### Screening crystals that contain tellurium by effective electron mass

The task is to find which of 10 crystals that contain tellurium comes to an effective electron mass of 0.738 mₑ, allowing 0.020 mₑ. The candidates are calculated with r2SCAN in GPAW, one at a time. A separate method, PBEsol, was used to relax the crystal structures before these calculations were made.

The table below lists the minimum direct gap of each candidate, taken from earlier calculations.

```
candidate	structure	minimum direct gap (eV)
NaGaTe2	I-42d	2.015
ZnGa2Te4	I-4	1.585
KPTeH2O3	Cm	3.555
BaAgTeF	P4/nmm	2.180
Cs2TeI3Cl3	R3m	2.356
Rb2TeI3Cl3	R3m	2.311
RbK3Na4Te4	P-43m	2.597
RbPTeH2O3	Cm	3.403
Sr2PtTeO6	C2/m	2.663
Cu3TeS3Cl	R3m	0.979
```

Previous results for crystals that contain tellurium indicate that the effective electron mass is mostly larger where the minimum direct gap is larger. This relation guided the search. For the first candidate, BaAgTeF, the calculated effective electron mass is 0.306 mₑ. Since the result is below the target, a crystal with a larger minimum direct gap is chosen next. This is KPTeH2O3, whose minimum direct gap is 3.555 eV, and it gives 0.736 mₑ. This result is close enough to the target of 0.738 mₑ, so the search ends with this crystal after two runs.